This search goes through 14 crystals that contain yttrium to find one with a Young's modulus of 286 GPa, within 10 GPa. The Young's modulus is calculated with PET-OMAD-S in UPET, one candidate at a time. The table below collects the formation energy for all candidates, known from earlier calculations.

| candidate | formation energy (eV/atom) |
|---|---|
| YNbBe2SiGe (P-3m1) | −0.575 |
| LaY3 (Cu3Au type) | 0.109 |
| Li2YSbTe2Se2 (P2/m) | −0.984 |
| YScN2 (Pmmn) | −1.938 |
| YAlInN3 (C2/m) | −0.833 |
| Y3GaN4 (P-43m) | −1.212 |
| YSc6N7 (R-3m) | −2.046 |
| LuYAl6 (P4/mmm) | −0.409 |
| YIr (CsCl type) | −0.756 |
| Y2ScAlN4 (R3m) | −1.662 |
| CsYS2 (R-3m) | −1.918 |
| YScInN3 (Cmmm) | −1.203 |
| YSc2InN4 (Cccm) | −1.422 |
| Y2Al2SiGe (Amm2) | −0.700 |

Among crystals that contain yttrium, those with a higher formation energy have mostly shown a lower Young's modulus in earlier results. That rule guides the choice here.

Starting with YScInN3, the calculation yields 268 GPa. Because the result is too low, we choose YSc2InN4, whose formation energy of −1.422 eV/atom is lower. Its result is 291 GPa. Here we have found the crystal we wanted, after two runs.